At which share of Ge replaced by C does the lattice parameter b of Si2Ge2Sn (Cm) come to 3.410 Å, give or take 0.040 Å? We answer this with PBEsol runs in VASP. The available settings are limited to 0, 25, 50 and 75 %, and the answer must be sought among these.

Run 1 at 0 % gives 4.024 Å. Since the first run already used an extreme setting and its value was too high, the search can only move one way. 50 % is next and gives 3.392 Å. This falls within the tolerance of the target, and the search ends after two runs. By interpolation between runs, 3.410 Å exactly would sit at about 48.6 %.